Search for the biaxial strain in the (0001) plane at which SnS2 (CdI2 type) reaches a given band gap

At which biaxial strain in the (0001) plane does the band gap of SnS2 (CdI2 type) reach 1.19 eV, within 0.02 eV? Calculations with PBE+D3(BJ) in VASP 6.6.1 answer this. Each run must use one of the following settings: -2, -1, 0, +1 and +2 %.

A first run at -1 % yields 1.33 eV. To find the direction from a result that is too high, a second run is made at -2 %, giving 1.36 eV. The last step moved away from the target, so +1 %, in the opposite direction, is tried next. It gives 1.13 eV. The linear estimate from the last two runs is about +0.2 %. The next run uses the nearest available setting, 0 %, and gives 1.23 eV. Between 0 % and +1 %, two neighbouring settings, the result passes 1.19 eV without either run falling within the tolerance. The best available setting is 0 %, with 1.23 eV, and a linear estimate puts the target at about +0.4 %.